This experiment determines, with PET-MAD-S 1.6 in UPET, the biaxial strain in the (001) plane at which Hf2Al3Cu (Cm) has a density within 0.02 g/cm³ of 8.64 g/cm³. Only the settings -3, -2, -1 and 0 % are available for the calculations.

The first run is made at 0 % and gives 8.32 g/cm³. The current result is too low. It is known that stretching a crystal usually lowers its density, so the search moves to -2 %, where the value is 8.54 g/cm³. The last two runs, joined by a straight line, place the target at about -2.9 %. At -3 %, the nearest setting available, the result is 8.64 g/cm³. The result agrees with the target of 8.64 g/cm³ to within the tolerance, so the search is complete after three runs.